# A screen of crystals that contain carbon by elastic constant C11

The task is to find, among 11 crystals that contain carbon, one with an elastic constant C11 of 120.8 GPa, to within 10.0 GPa. Each candidate is calculated separately with PBE in VASP 6.6.1.

The following table collects the formation energy of the candidates from earlier calculations.

| candidate | formation energy (eV/atom) |
|---|---|
| Ta6CN2 (P312) | −0.840 |
| TaC (zinc blende) | −0.127 |
| LiAlC (P6_3/mmc) | 0.024 |
| HfMoC (P3m1) | −0.469 |
| Ti4GeC3 (P-43m) | 0.009 |
| Hf4CN3 (Pm-3m) | −1.614 |
| NbAlC2 (R-3m) | −0.094 |
| Sn5C3 (P-43m) | 0.951 |
| CdNi3C (Pm-3m) | −0.009 |
| Hf3CN2 (P-3m1) | −1.552 |
| Si5PbC6 (P31m) | 0.071 |

For crystals that contain carbon, previous results suggest a simple guide: where the formation energy is higher, the elastic constant C11 is mostly lower. The candidates are picked with this in mind. For Ti4GeC3, the first candidate, the calculated elastic constant C11 is 159.6 GPa. That is too high, so the next candidate has a higher formation energy: Si5PbC6, with 0.071 eV/atom. It gives 414.4 GPa. With Si5PbC6 the value moved away from the target. The formation energy is a useful guide but not a complete one, so we continue. Since the result lies above the target, we turn to a crystal with a higher formation energy. This is Sn5C3, at 0.951 eV/atom, and it gives 116.5 GPa. This crystal meets the target of 120.8 GPa, and the search stops after three runs.